Dependence of the mean nearest-neighbour distance of BeO (wurtzite) on strain along [0001] under uniaxial stress

A series of optB88-vdW calculations with VASP was used to identify the strain along [0001] under uniaxial stress at which the mean nearest-neighbour distance of BeO (wurtzite) comes to 1.6238 Å, within 0.0010 Å. Calculations are available only at the following settings: -3.6, -2.4, -1.2 and 0 %.

We began at 0 %, which yields 1.6528 Å. It is known that stretching a crystal usually moves its atoms apart. As the value so far was too high, the search moved to -1.2 %, where the result was 1.6475 Å. Continuing in the same direction, the calculation at -2.4 % gives 1.6348 Å. The straight line through the last two points meets the target at roughly -3.4 %. We therefore ran -3.6 %, the nearest available setting, and obtained 1.6236 Å. The tolerance is thus satisfied, and the search terminates after four runs.